**Screening crystals of three elements for a wanted electronic permittivity**

Goal: among 12 crystals of three elements, find one whose electronic permittivity is 4.231, allowing 0.200 either way. We run PBE in Quantum ESPRESSO 7.5 for one candidate at a time. All geometries were relaxed with PBEsol beforehand.

Here is the band gap of each candidate, taken from earlier calculations.

| candidate | structure | band gap (eV) |
|---|---|---|
| Mg2ZnO3 | P-3m1 | 3.170 |
| PbTiO3 | Amm2 | 1.928 |
| KNbO3 | P4mm | 1.626 |
| AgBiO2 | P6_3/mmc | 0.698 |
| ZrGeO4 | Cmmm | 1.460 |
| ZrHfO4 | P-4m2 | 4.323 |
| Cs2BrF | Heusler | 4.967 |
| SrHfO3 | cubic perovskite | 3.870 |
| CdAs2O6 | P-31m | 2.221 |
| YScF6 | Fm-3m | 6.903 |
| NaHF2 | R-3m | 6.995 |
| K2SiF6 | Fm-3m | 7.603 |

Among crystals of three elements, a larger band gap has mostly gone together with a lower electronic permittivity in earlier results, which helps guide the choice here. The first candidate is ZrGeO4, and its electronic permittivity comes out as 4.864. To bring the value down, we choose a crystal with a larger band gap, namely CdAs2O6 (2.221 eV). The result is 4.149. This is close enough to the target of 4.231, so the search ends with this crystal after two runs.